### Matching a prescribed electron affinity within a set of single layers that contain sulfur

I want to find, among 9 single layers that contain sulfur, one with an electron affinity of 5.744 eV, within 0.040 eV. I compute the candidates one after another with rev-vdW-DF2 in CP2K 2026.2. The geometries had been relaxed with PBE+D3(BJ) before I ran these calculations. For each candidate the band gap is available from earlier calculations and is listed here.

```
candidate   band gap (eV)
Hf3Se2S4             0.87
HfS2                 1.28
ZrHfSn2S8            1.30
Hf2TiS6              0.58
MoS2                 1.80
In3Se2S              1.61
ZrHf2Se4S2           0.56
Zr2HfS6              1.12
NbReMo2S8            1.12
```

Among single layers that contain sulfur, a larger band gap has mostly gone with a smaller electron affinity in earlier results. I let this guide my choice. For the first candidate, MoS2, the result is 4.314 eV. With the result below the target, I go to a smaller band gap and calculate Hf2TiS6 (0.58 eV). It gives 5.760 eV. This is the crystal sought. The search is complete.